How the strain along [001] under uniaxial stress can be chosen to give V6SiGe (Pm-3) a set density

Our aim is to find the strain along [001] under uniaxial stress at which V6SiGe (Pm-3) has a density of 6.35 g/cm³, within 0.01 g/cm³. To this end we carry out a series of PBE calculations in Quantum ESPRESSO. In answering this, we are restricted to the settings at which a run can be made, namely -2.4, -1.2, 0, +1.2 and +2.4 %.

Starting at -1.2 %, we obtain 6.40 g/cm³. We know that stretching a crystal usually lowers its density. With the current value too high, this points us toward +1.2 %, and the run there gives 6.35 g/cm³. Since this is within the tolerance of the target, the search ends at this point.